Problem: at which strain along [001] under uniaxial stress does the volume per atom of TiAg (P4/nmm) reach 16.075 Å³, within 0.002 Å³? We answer this with calculations using LDA in SIESTA 5.4.2. Only the settings -1.5, -0.75, 0, +0.75 and +1.5 % are available for the calculations.

A first calculation at +1.5 % yields 16.134 Å³.

The value so far is too high. We know that stretching a crystal usually gives it more volume. This tells us which side to search. The next setting is 0 %, and it gives 16.082 Å³.

That step was in the right direction, but too short. The next run is at -1.5 %. It yields 16.051 Å³.

The target is enclosed by the runs at -1.5 % and 0 %. A run at -0.75 %, inside this range, gives 16.076 Å³.

This lies within the tolerance, so we are done.

For exactly 16.075 Å³, interpolation between the runs suggests about -0.780 %.